For Mo (bcc), we want a lattice parameter a of 3.1400 Å (within 0.0010 Å) and ask which pressure gives it. Calculations with PBE in ABINIT were used to find out. Only the settings 0, 1.5, 3 and 6 GPa were possible for the runs.

At 3 GPa, the result is 3.1506 Å. So far the value is too high. We know that pressure usually shortens the lattice parameters, so the next step was 6 GPa, which gave 3.1394 Å. We stopped here, since this result is within the tolerance. In total the search took two runs. Interpolated from our runs, the setting for exactly 3.1400 Å is about 5.84 GPa.